# Share of Si replaced by Cd that gives CoSi2 (fluorite) the wanted lattice parameter a

The workflow varies the share of Si replaced by Cd for CoSi2 (fluorite). It stops when the calculated lattice parameter a is within 0.01 Å of 5.37 Å. All runs use PBEsol in the unnamed code. Runs are possible only at the following settings: 0, 6.25, 12.5 and 25 %.

At 12.5 %, the first run gives 5.42 Å. The result lies above the target. The direction of change is not yet known. The next run, at 0 %, gives 5.31 Å. Fitting a straight line to the last two runs gives an estimate of 6.8 %. The run is made at 6.25 %, the nearest available setting. The result is 5.37 Å. This meets the tolerance. The workflow ends the search.